The share of Ge replaced by Si at which LiFe6Ge4 (R-3m) attains a chosen density

Using GPAW with PBEsol, we looked for the share of Ge replaced by Si at which LiFe6Ge4 (R-3m) attains a density of 7.35 g/cm³, accepting results within 0.09 g/cm³. Runs are available at 0, 25, 50, 75 and 100 % and at no other settings.

At 50 %, the starting point, the result is 6.87 g/cm³. This is too low. We needed a second point to see which direction helps and chose 0 %, which gives 7.72 g/cm³. From a straight line through the last pair of results, the target should be reached near 22 %. The nearest setting available to us is 25 %, and it yields 7.31 g/cm³. This is within the tolerance of the target value, so the search ends here after three runs.